**Selecting from crystals that contain sulfur by minimum direct gap**

Task: among 12 crystals that contain sulfur, identify one whose minimum direct gap is 1.34 eV to within 0.09 eV. The minimum direct gap is obtained with PBE calculations in GPAW, one crystal at a time.

Each candidate's mean atomic mass is already available and is listed here.

| candidate | structure | mean atomic mass (u) |
|---|---|---|
| CaSO4 | Pmn2_1 | 22.69 |
| Ga2CdS4 | I-4 | 54.30 |
| CdZnS2 | Pmn2_1 | 60.48 |
| Li2CuTeS3I | Cm | 53.51 |
| Mg2Zn4SeS5 | P3m1 | 45.78 |
| Rb4SeS4 | P-43m | 61.01 |
| Ag2S | Pn-3m | 82.60 |
| GaCo4AuS8 | F-43m | 54.21 |
| Zn5SnSe3S3 | P3m1 | 64.89 |
| Cd3Se2S | Cmc2_1 | 87.87 |
| KSbS2 | C2/c | 56.24 |
| Zn3Be3Se2S4 | Cm | 42.45 |

For crystals that contain sulfur, earlier results show the minimum direct gap is mostly smaller where the mean atomic mass is higher. That points the way.

Starting with KSbS2, the calculated minimum direct gap is 1.72 eV.

The result is too high, so a crystal with a higher mean atomic mass comes next: CdZnS2, with a mean atomic mass of 60.48 u. It gives 1.38 eV.

The result agrees with the target of 1.34 eV within the tolerance, so this is the crystal sought.